## The ionisation energy of films with (11-20) faces that contain phosphorus and the closest match to a target

Among 13 films with (11-20) faces that contain phosphorus, which one reaches an ionisation energy of 5.244 eV within 0.030 eV? PBEsol calculations in GPAW test one candidate at a time. All structures come from an earlier relaxation with PBE. Earlier calculations give the band gap of each candidate:

\begin{tabular}{lrrr}
\hline
candidate & crystal structure & film & band gap (eV) \\
\hline
InBPN(11-20) & R3m & 10.2 Å & 0.230 \\
AlB2P3(11-20) & P3m1 & 8.5 Å & 0.418 \\
GaInAsP(11-20) & P3m1 & 6.2 Å & 1.066 \\
Ga3AsP2(11-20) & P3m1 & 7.9 Å & 1.147 \\
Ga2AsP(11-20) & P3m1 & 4.0 Å & 1.879 \\
GaAuAsP(11-20) & R3m & 5.8 Å & 0.269 \\
AlIn2AsP2(11-20) & P3m1 & 8.3 Å & 1.347 \\
GaIn2SbP2(11-20) & P3m1 & 6.4 Å & 0.486 \\
In2SbP(11-20) & R3m & 8.9 Å & 0.827 \\
AlGaPN(11-20) & R3m & 5.3 Å & 0.620 \\
Ga4BiSbP2(11-20) & – & 8 Å, Bi at the surface & 1.003 \\
GaInP2(11-20) & P3m1 & 6.1 Å & 1.088 \\
BP(11-20) & wurtzite & 14.4 Å & 0.739 \\
\hline
\end{tabular}

For films with (11-20) faces that contain phosphorus, earlier results link a larger band gap to a higher ionisation energy in most cases. The choice of the next candidate follows this trend.

For the first candidate, In2SbP(11-20), the ionisation energy comes out as 4.885 eV.

Since the value lies below the target, Ga3AsP2(11-20) is chosen next for its larger band gap of 1.147 eV. It yields 5.264 eV.

This crystal meets the target of 5.244 eV within the tolerance and is the one that was looked for.